We search 13 crystals of space group P6/mmm for a Young's modulus of 581 GPa, allowing 20 GPa. The Young's modulus of each candidate is computed separately with r2SCAN in the unnamed plane-wave code.

Below is the formation energy of each candidate, as obtained in earlier calculations.

```json
[
  {"candidate": "LuB2", "formation energy (eV/atom)": -0.78},
  {"candidate": "HfNbB4", "formation energy (eV/atom)": -0.91},
  {"candidate": "NbB2", "formation energy (eV/atom)": -0.76},
  {"candidate": "VB2", "formation energy (eV/atom)": -0.78},
  {"candidate": "NbSi2", "formation energy (eV/atom)": -0.03},
  {"candidate": "MoB2", "formation energy (eV/atom)": -0.27},
  {"candidate": "TaB2", "formation energy (eV/atom)": -0.68},
  {"candidate": "MgB2", "formation energy (eV/atom)": -0.18},
  {"candidate": "MoO3", "formation energy (eV/atom)": -1.96},
  {"candidate": "CaPd5", "formation energy (eV/atom)": -0.38},
  {"candidate": "TiNbB4", "formation energy (eV/atom)": -0.95},
  {"candidate": "TaSi2", "formation energy (eV/atom)": 0.07},
  {"candidate": "ZrNbB4", "formation energy (eV/atom)": -0.92}
]
```

The choice is guided by earlier results for crystals of space group P6/mmm: where the formation energy is higher, the Young's modulus is mostly lower.

Starting with NbSi2, we obtain 141 GPa. The result falls short of the target. We move to a lower formation energy and take TiNbB4 (−0.95 eV/atom), which yields 576 GPa. With this, the crystal that was looked for is found.